### Picking one of the crystals of four elements by its bulk modulus

The question here is which of 11 crystals of four elements has a bulk modulus of 170.1 GPa, within 5.0 GPa. The bulk modulus is calculated with PBEsol in VASP, one candidate at a time.

For reference, these are the volumes per atom of the candidates, known from earlier calculations:

| candidate | structure | volume per atom (Å³) |
|---|---|---|
| Sc3Al2InN6 | P31m | 12.9 |
| BeHg2Te2S | Imm2 | 26.8 |
| AlIn5As3N3 | P3m1 | 20.4 |
| GaInBiAs | R3m | 29.9 |
| CsRbZn2Br6 | P-6m2 | 30.2 |
| SrCuPdGe2 | I-4m2 | 18.8 |
| HfTiNi2Sn2 | P-4m2 | 17.6 |
| BaPd2SbP | P4mm | 22.6 |
| Cs2AgAuO2 | Fmmm | 26.2 |
| Mg2SiGeN4 | Pc | 11.2 |
| Ba3SrBr2N2 | Pm | 27.1 |

What helps here is that, for crystals of four elements, earlier results show a larger volume per atom mostly going with a lower bulk modulus. I picked candidates on that basis.

1. Starting with BaPd2SbP, the result was 62.1 GPa.
2. That is too low, so the next candidate has a smaller volume per atom: Mg2SiGeN4, with 11.2 Å³. It gave 168.1 GPa.

That matches the target of 170.1 GPa within the tolerance, so this is the crystal I was looking for. It took two runs to find it.